This entry documents a search for the strain along [0001] under uniaxial stress at which Al3InC3 (P-6m2) attains a volume per atom of 13.59 Å³ (tolerance 0.01 Å³), using PET-MAD-S 1.6 in UPET. Calculations are available only at the following settings: -1, -0.5, 0, +0.5 and +1 %.

The run at 0 %, the first of the series, gives 13.68 Å³. As stretching a crystal usually gives it more volume, and the value obtained so far was too high, the search continued with -1 %. The result was 13.59 Å³. The search therefore ends, having required two runs in total.